The aim here is to find at which biaxial strain in the (111) plane the volume per atom of LiF (rock salt) comes to 8.13 Å³, within 0.01 Å³. I answer this with PBEsol+D3(BJ) calculations in GPAW 26.7.0. Calculations can be carried out only at the following settings: -0.5, 0, +0.5 and +1 %.

I began at -0.5 % and obtained 7.95 Å³. The value obtained so far was too low. Since stretching a crystal usually gives it more volume, I chose 0 % as the next setting, which gave 8.01 Å³.

From a linear estimate through the last two points, the target should lie at roughly +1.00 %. I chose +1 % as the nearest available setting, which gave 8.13 Å³. With this value inside the tolerance, I stopped the search after three runs in total.